The question was which of 12 films with (110) faces had a density of states near the Fermi level of 0.61 states/eV per atom, within 0.02 states/eV per atom. I calculated the density of states near the Fermi level for one candidate at a time with r2SCAN in VASP.

I started from the mean nearest-neighbour distance values that earlier calculations had produced for the candidates:

```
candidate,crystal structure,film,mean nearest-neighbour distance (Å)
ZrTiCN(110),P4/mmm,4.5 Å,2.126
WMo2(110),I4/mmm,4.4 Å,2.563
MgIr2Si(110),Heusler,6.3 Å,2.532
Al2RhIr(110),P4/mmm,10.5 Å,2.537
TiNbAl2Ru(110),I4mm,6.5 Å,2.588
CuPt2W(110),P4/mmm,3.9 Å,2.603
HfTiCN(110),P4/mmm,8.8 Å,2.135
TiFe(110),CsCl type,12.4 Å,2.492
SrPd2BiP(110),I4mm,4.4 Å,2.529
AlRu2W(110),Heusler,4.3 Å,2.497
Ra(110),bcc,7.2 Å,4.440
LaSe(110),rock salt,8.5 Å,2.986
```

Among films with (110) faces, earlier results showed mean nearest-neighbour distance and density of states near the Fermi level mostly rising together: a larger mean nearest-neighbour distance usually meant a higher density of states near the Fermi level. This guided the choice.

The search began with Ra(110), for which I got 1.20 states/eV per atom.

That was too high, so I took a crystal with a smaller mean nearest-neighbour distance next: LaSe(110), with a mean nearest-neighbour distance of 2.986 Å. It gave 0.60 states/eV per atom.

Since that was close enough to 0.61 states/eV per atom, this crystal was the one sought.